Which of the crystals that contain lanthanum has the wanted formation energy

Which of 13 crystals that contain lanthanum has a formation energy of -3.0848 eV/atom, within 0.1000 eV/atom? Candidates are calculated one by one with SevenNet-l3i5 in SevenNet 0.13.0. For each candidate, earlier calculations have already given the volume per atom:

```
candidate           structure  volume per atom (Å³)
La2MnCoSiGe                Pm                 20.65
La4FeRu3Si4             I-42m                 21.22
LaMg2NbO6               Fm-3m                 15.86
LaScAl2O6                 R32                 10.50
LaSn2PbO6                 R32                 14.62
KLaNb2O6                I-42m                 13.42
LaAlSe3              P6_3/mmc                 28.22
LaAuO3       cubic perovskite                 14.35
LaZnSbO                P4/nmm                 21.81
La2LuAlO6                 R-3                 12.92
LaTaSi2O8               I-4m2                 12.03
La4MgZnO8                Cmmm                 13.96
NaLaTa2O6              P4/mmm                 13.21
```

In earlier results on crystals that contain lanthanum, volumes per atom and formation energies mostly rise together: a larger volume per atom, a higher formation energy. That guides the choice.

A first run on KLaNb2O6 returns a formation energy of -2.6493 eV/atom. Too high. A crystal with a smaller volume per atom comes next: LaScAl2O6, at 10.50 Å³. It gives -3.1914 eV/atom. The last two points suggest, on a straight line, a volume per atom of about 11.07 Å³. With 12.03 Å³, LaTaSi2O8 is the closest remaining choice, giving -2.8389 eV/atom. The search ends without a match. Judging by the results so far and the rule behind the search, the wanted crystal should have a volume per atom between 10.50 Å³ and 12.03 Å³. None of the untried candidates falls in that range. The closest result was that of LaScAl2O6, at -3.1914 eV/atom.